This search goes through 8 films that contain oxygen for an ionisation energy of 4.38 eV, within 0.05 eV. SCAN+rVV10 calculations in VASP 6.6.1 treat one candidate at a time. The structures used here are HSE06 relaxations.

Each candidate's band gap is already known from earlier calculations, as listed below.

```
candidate         crystal structure    film  band gap (eV)
LaBiO4(001)                    C2/c  10.3 Å            1.2
Bi2SeO6(110)                   Ccce   5.3 Å            3.4
ZnGeO3(001)                    Pnma  10.0 Å            1.9
Ca2PtO4(100)                   Pbam   8.6 Å            0.5
TaGaO4(001)                    P2/c   9.9 Å            3.4
Sr2ScBiO6(11-20)                R-3  11.6 Å            1.8
GeO2(101)                  P4_12_12   8.2 Å            3.9
CaSnO3(11-20)                   R-3  11.0 Å            2.8
```

Earlier results for films that contain oxygen suggest that a larger band gap usually comes with a higher ionisation energy. The search uses this.

The first candidate is LaBiO4(001), with an ionisation energy of 5.99 eV.

The last result is too high. A smaller band gap points to Ca2PtO4(100) (0.5 eV), which gives 4.37 eV.

This crystal meets the target of 4.38 eV, and the search ends after two runs.